**Share of Mg replaced by Be as a control on the maximum zone-centre vibration frequency of MgSe (zinc blende)**

Which share of Mg replaced by Be gives MgSe (zinc blende) a maximum zone-centre vibration frequency of 318.67 cm⁻¹, within 10.00 cm⁻¹? We answer this with r2SCAN calculations in VASP. We restrict the search to 0, 25, 50, 75 and 100 %, since these are the only settings at which a run is possible.

A first calculation at 50 % gives 507.54 cm⁻¹.

The value lies above the target. A single run gives no direction, so we add a second run at 100 %, which gives 609.78 cm⁻¹.

The last step goes the wrong way, so we try 25 %, on the other side. It gives 431.61 cm⁻¹.

The direction is right and the step too short, so we continue to 0 % and obtain 323.02 cm⁻¹.

This hits the target. The answer is 0 %, with 323.02 cm⁻¹.